Finding the thickness of a film with (111) faces that brings Rb2S (antifluorite) to a chosen electron affinity

To find where the electron affinity of Rb2S (antifluorite) comes to 1.108 eV, within 0.007 eV, we vary the thickness of a film with (111) faces and calculate each setting with PBE in Quantum ESPRESSO 7.5. Each candidate setting must come from this list: 4.5, 9, 13.6 and 18.1 Å.

Starting at 13.6 Å, we get 1.128 eV. We are above the target but cannot yet tell which way to move, so the next run uses 4.5 Å and returns 1.251 eV.

Since the step worsened the result, the next run lies on the opposite side, at 18.1 Å. It gives 1.107 eV. That meets the target of 1.108 eV within the tolerance, so no further runs are needed.